Calculations with PBEsol in Quantum ESPRESSO were used to find the share of Cs replaced by K at which Cs2PbO3 (Cmcm) has a lattice parameter b of 7.2122 Å, within 0.0300 Å. Calculations are restricted to the settings 0, 25, 75 and 100 %, and no others can be run.

A value of 7.2722 Å was obtained from the first run, at 75 %. Too high a value was obtained, and one run does not show which way to go. A second run at 0 % gave 7.7305 Å. The last step went the wrong way, so 100 %, on the other side, was run next. It gave 7.1172 Å. Neither 75 % nor 100 % gives a result within the tolerance, although the target of 7.2122 Å lies between their results and no available setting lies between them. The closest value, 7.2722 Å, was obtained with 75 %. The target would be reached at about 85 % on a straight line between the two.

All runs described above are listed below in the order in which they were made.

```
share replaced (%)   b (Å)
75                  7.2722
0                   7.7305
100                 7.1172
```